We used ABINIT with PBEsol to work out which strain along [001] under uniaxial stress gave YScIn2N4 (Pmmm) a mean nearest-neighbour distance of 2.3140 Å, allowing 0.0008 Å either way. Only the settings 0, +1, +2 and +3 % are admissible for the calculations.

The first run, at 0 %, gave 2.2986 Å. At this point the value was too low. We knew that stretching a crystal usually moves its atoms apart, so we moved to +1 %, which gave 2.3039 Å.

From the last two runs, a linear estimate gave about +2.9 %. We could not run exactly there, so we took +3 % and got 2.3137 Å. So we had hit the target within the tolerance and stopped.

Here are all the runs we just went through, in the order we did them.

```
strain (%),mean nearest-neighbour distance (Å)
0,2.2986
1,2.3039
3,2.3137
```